# Searching crystals of three elements for a target Fermi velocity

Using MS2 in VASP 6.6.1, candidates from 14 crystals of three elements are calculated one after the other until one has a Fermi velocity within 0.20 ×10⁵ m/s of 4.13 ×10⁵ m/s. The geometries used here come from an earlier relaxation with PBEsol. Already available for every candidate is the mean atomic mass, listed here.

\begin{tabular}{lr}
\hline
candidate & mean atomic mass (u) \\
\hline
ZrNbN2 (P-6m2) & 53.0 \\
Co2PF (R-3m) & 42.0 \\
Ti2SiGe (Pmmm) & 49.1 \\
ZnPtP2 (R3m) & 80.6 \\
RhIr2Mo (P3m1) & 145.8 \\
Ni2CuSn (Heusler) & 74.9 \\
Ni2RhMo (P3m1) & 79.1 \\
InAuO (P4/mmm) & 109.3 \\
CuSnSb2 (Heusler) & 106.4 \\
LiAg2Bi (Heusler) & 107.9 \\
NbW2Mo (Cmm2) & 139.1 \\
CuAsTe2 (P-4m2) & 98.4 \\
CdRuP2 (R3m) & 68.9 \\
TiInCu2 (Heusler) & 72.4 \\
\hline
\end{tabular}

Within crystals of three elements, earlier results mostly pair a higher mean atomic mass with a higher Fermi velocity. The selection follows this. InAuO is calculated first and gives 6.22 ×10⁵ m/s. The result lies above the target, so the search moves to a lower mean atomic mass. Ni2CuSn, at 74.9 u, gives 6.47 ×10⁵ m/s. The result for Ni2CuSn moved away from the target, against the rule of thumb, so mean atomic mass is not all that counts. The search goes on. With the value too high, Co2PF comes next for its lower mean atomic mass of 42.0 u, and it gives 2.82 ×10⁵ m/s. The linear estimate from the last two results is a mean atomic mass of about 53.8 u. Of the crystals left, ZrNbN2, at 53.0 u, is nearest, and it gives 5.50 ×10⁵ m/s. A linear estimate from the last two results places the target near a mean atomic mass of 47.4 u. The closest remaining candidate is Ti2SiGe (49.1 u), which gives 4.05 ×10⁵ m/s. Found it. This crystal meets the tolerance after five runs.